## Finding the biaxial strain in its plane that gives SnSb2Te4 (single layer) the right mean nearest-neighbour distance

This search looks for the biaxial strain in its plane that brings the mean nearest-neighbour distance of SnSb2Te4 (single layer) to 3.01 Å, to within 0.01 Å, using PBEsol in GPAW. Runs are available at -1.5, 0, +1.5 and +3 % and at no other settings.

The search begins at 0 %, where the result is 3.03 Å.

So far the result is too high. Physics offers a guide here: stretching a crystal usually moves its atoms apart. Following that hint, the next run uses -1.5 % and yields 3.01 Å. The result sits close enough to the target to count as a hit, and the search finishes after two runs.